**Tuning the density of ZnSnF6 (Pm) through the biaxial strain in the (100) plane**

At what biaxial strain in the (100) plane does the density of ZnSnF6 (Pm) come to 4.813 g/cm³, within a tolerance of 0.020 g/cm³? This is settled by calculations at the PBE level in the unnamed code. Calculations are, however, available only at -4.5, -3, -1.5 and 0 %, so the answer must be drawn from these settings alone.

At 0 %, the calculation yields 4.498 g/cm³.

It is known that stretching a crystal usually lowers its density. As the result obtained so far is too low, the search moves accordingly to −1.5 %, where the value is 4.619 g/cm³.

Taking the last two results to lie on a straight line gives an estimate of about −3.9 %, and the run is made at the nearest available setting, −4.5 %. It gives 4.815 g/cm³.

The target of 4.813 g/cm³ is thereby met to within the tolerance, and the search stops here.